### The biaxial strain in the (0001) plane at which BaReO3 (P6_3mc) reaches a given in-plane stress

The runs below search for the biaxial strain in the (0001) plane that gives BaReO3 (P6_3mc) an in-plane stress of −2.866 GPa, allowing 0.300 GPa either way. They were done with PET-OMAD-S in UPET. Within this data set, results can only be looked up at -2, -1, +1 and +2 %.

Starting at +2 %, the calculation gives 2.249 GPa. At this point the value is too high. The search continues on the side given by the fact that more stretching needs more tensile stress, which leads to +1 % and a result of 1.210 GPa. Following a straight line through the two most recent runs, the target would be met at roughly −2.9 %. At −2 %, the nearest setting, the result is −2.964 GPa. Since this falls within the tolerance, the search is complete.

Below, the runs described in this section are gathered in one table, kept in the order in which they were made.

```
strain (%)	in-plane stress (GPa)
2	2.249
1	1.210
-2	-2.964
```